The task is to find the strain along [010] under uniaxial stress at which the volume per atom of CsLaZr2O6 (Amm2) reaches 15.148 Å³, within 0.010 Å³. We answer this with SevenNet-l3i5 calculations in SevenNet 0.13.0. Runs can only be done at the following settings: -3, -2, -1 and 0 %.

We start at 0 % and get 15.220 Å³. It helps to remember that stretching a crystal usually gives it more volume. Our value is too high, so −1 % is the next setting on the right side, and it gives 15.146 Å³. That is close enough to 15.148 Å³, and the search ends after two runs. Between the runs, an interpolation puts exactly 15.148 Å³ at roughly −0.97 %.